### Finding a crystal with a target transverse speed of sound among crystals of three elements

Which of the 14 crystals of three elements has a transverse speed of sound within 0.1 km/s of 2.1 km/s? I calculated the candidates in turn with r2SCAN, using VASP 6.6.1.

From earlier calculations, the mean nearest-neighbour distance is already available for all candidates:

```
candidate	structure	mean nearest-neighbour distance (Å)
IrSbSe	P2_13	2.5820
ScMnS2	P4/mmm	2.5971
Y3GaN4	R-3m	2.3527
LuCuO3	cubic perovskite	2.0182
AlIn3N4	Pm-3m	2.2739
Ga2InN3	P3m1	1.9722
CaSnPb2	P4/mmm	3.4382
LaScAl4	F-43m	2.9409
SrFeO3	cubic perovskite	2.0757
Ga3BN4	P-43m	1.7522
AlBP2	R3m	2.0832
BaTiO3	cubic perovskite	2.1644
In4Sb3P	P-4m2	2.7482
FeNi2Sb	Heusler	2.5873
```

Earlier results for crystals of three elements show that those with a larger mean nearest-neighbour distance mostly have a lower transverse speed of sound, and this is used to guide the choice of candidates. Starting with IrSbSe, the result is 2.9 km/s. Since the result is above the target, I chose a crystal with a larger mean nearest-neighbour distance, namely In4Sb3P (2.7482 Å), which gave 2.1 km/s. This is the crystal in question, and the search ends after two runs.